# Screening of crystals of four elements for a target band gap

Among 8 crystals of four elements, the one with a band gap of 4.40 eV, within 0.20 eV, is sought. The band gap is calculated for one candidate at a time with revM11 in VASP 6.6.1. Structural relaxation was carried out with r2SCAN before the calculations reported here.

The table below summarizes the mean atomic mass of each candidate, which does not need to be calculated.

```
candidate           mean atomic mass (u)
In4SbAsP2 (I-42m)                     90
Al4SbAsP2 (I-42m)                     46
Ba2TaBiO6 (R-3)                       76
MgAg2GeSe4 (I-42m)                    79
Ga4SbAsP2 (I-42m)                     67
InTlTeS4 (I-4)                        82
ZnAg2GeTe4 (I-4)                     108
Ba2TaAsO6 (Fm-3m)                     63
```

Candidates were chosen with reference to earlier results for crystals of four elements, which show that a higher mean atomic mass mostly goes with a smaller band gap.

Starting with Ga4SbAsP2, a value of 5.36 eV is obtained. This result is too high, so a crystal with a higher mean atomic mass is taken next: MgAg2GeSe4, with a mean atomic mass of 79 u. It gives 5.50 eV. Against the expected tendency, MgAg2GeSe4 gives a value further from the target, so the mean atomic mass cannot be the sole criterion. Further calculations are performed. A crystal with a higher mean atomic mass is required because the result lies above the target. In4SbAsP2, with a mean atomic mass of 90 u, is calculated next and gives 4.40 eV. This crystal is thus the one sought, and no further candidates were calculated. In total, three runs were made.